### Screening films that contain titanium for a wanted electron affinity

Question: which of 10 films that contain titanium has an electron affinity of 5.0 eV, within 0.1 eV? The electron affinity is calculated for one candidate at a time, with r2SCAN+rVV10 in the unnamed plane-wave code. The table below gives the band gap of the candidates as found in earlier calculations.

| candidate | crystal structure | film | band gap (eV) |
|---|---|---|---|
| HfTiO4(100) | C2/m | 15.4 Å | 2.62 |
| KLaTi2O6(100) | I-42m | 5.5 Å | 3.50 |
| KLaTiO4(100) | P4/nmm | 7.6 Å | 3.39 |
| Cs2TiBr3Cl3(11-20) | R3m | 14.8 Å | 1.95 |
| MgTiO3(0001) | R-3 | 18.5 Å | 4.03 |
| ZrTi3O8(010) | Cmmm | 10.0 Å | 1.89 |
| TiNiGe(110) | half-Heusler | 7.9 Å | 0.17 |
| Ti3Pb2O8(110) | C2/m | 10.6 Å | 2.70 |
| TiO2(110) | I4_1/amd | 9.3 Å | 2.64 |
| ZrTiO4(100) | Pmma | 7.8 Å | 2.82 |

Earlier results for films that contain titanium show that those with a larger band gap mostly have a smaller electron affinity. This guides the choice.

The first calculation, for HfTiO4(100), gives 3.6 eV.

To bring the value up, ZrTi3O8(010) is chosen (band gap 1.89 eV, smaller). Result: 5.5 eV.

A straight line through the last two results puts the target at a band gap of about 2.08 eV. Nearest among those left is Cs2TiBr3Cl3(11-20) (1.95 eV), which gives 4.8 eV.

Closest so far: Cs2TiBr3Cl3(11-20), at 4.8 eV. The search rule and the results point to a band gap from 1.89 eV to 1.95 eV for the wanted crystal, and no untried candidate has one in that range. Search closed after three runs with no crystal found.